Calculations with PBEsol in VASP were made, one candidate at a time, to find which of 11 films with (11-20) faces reached an electron affinity of 3.0 eV, within 0.1 eV.

Before the search, the band gap of every candidate was available from earlier work, and these values were tabulated as follows.

```
candidate,crystal structure,film,band gap (eV)
Y2ScInN4(11-20),R-3m,6.7 Å,1.01
CaCuSb(11-20),P6_3/mmc,8.8 Å,0.75
GeSn2C(11-20),R3m,5.9 Å,0.17
Ga3In2As4P(11-20),R3m,4.1 Å,1.56
Si2Ge(11-20),P3m1,"3.9 Å, H-capped",2.05
Al3In2As3P2(11-20),R3m,6.1 Å,0.45
ZnSnN2(11-20),P3m1,6.8 Å,0.18
Zn3Te2Se(11-20),P3m1,8.4 Å,1.73
Sn2SeS(11-20),R-3m,4.1 Å,1.23
GaInSbAs(11-20),R3m,10.8 Å,0.54
TaCuO3(11-20),R-3c,5.2 Å,2.00
```

Among films with (11-20) faces, earlier results had shown that a larger band gap was mostly accompanied by a smaller electron affinity. I used this to choose the next candidate. The calculation for TaCuO3(11-20), the first candidate, gave 3.7 eV. The value exceeded the target, and Si2Ge(11-20), whose band gap of 2.05 eV was larger, was calculated next. It gave 3.0 eV. This crystal met the target within the tolerance, which concluded the search after two runs.